## Adjusting the strain along [1-100] under uniaxial stress to set the volume per atom of AlFeBi2O6 (R3)

We seek the strain along [1-100] under uniaxial stress at which AlFeBi2O6 (R3) has a volume per atom of 12.38 Å³, to within 0.01 Å³, and determine it with PBE calculations in GPAW 26.7.0. We are restricted to the settings -1.2, 0, +1.2 and +2.4 %, since these are the only ones for which calculations can be run.

The first run, at 0 %, gives 12.33 Å³. It helps here to recall that stretching a crystal usually gives it more volume. The value obtained so far is too low, so the next run uses +2.4 %, on the side this indicates, and yields 12.50 Å³.

By a linear estimate from the two latest runs the target lies at about +0.7 %, so the next run is made at +1.2 %, the nearest setting available. It gives 12.38 Å³. This lies within the tolerance of the target, so the search ends after three runs.

The table below lists every run described above, in the order in which it was made.

```
strain (%)  volume per atom (Å³)
0                          12.33
2.4                        12.50
1.2                        12.38
```